This entry searches 8 crystals that contain caesium for one with an isotopically pure lattice thermal conductivity at 300 K of 0.96 W/(m K), within 0.06 W/(m K). Each candidate is calculated in turn with PET-OMAD-S in UPET 0.3.1. The table below lists the Debye temperature of each candidate, taken from earlier calculations.

```
candidate  structure  elastic Debye temperature (K)
CsInS2          R-3m                         230.06
CsLiS         P4/nmm                         229.30
CsBiTe2         R-3m                         133.43
CsYSe2          R-3m                         226.16
CsLiTe        P4/nmm                         137.94
Cs2PtS2         Immm                         183.64
CsLaSe2         R-3m                         170.34
CsScSe2         R-3m                         246.16
```

As a guide, earlier results show that crystals that contain caesium with a higher Debye temperature mostly have a higher isotopically pure lattice thermal conductivity at 300 K.

1. The search starts with CsScSe2, which gives 2.45 W/(m K).
2. That is above the target. Next comes CsLiTe, with a lower Debye temperature of 137.94 K, and it gives 0.96 W/(m K).

This crystal is within the tolerance, and the search is complete.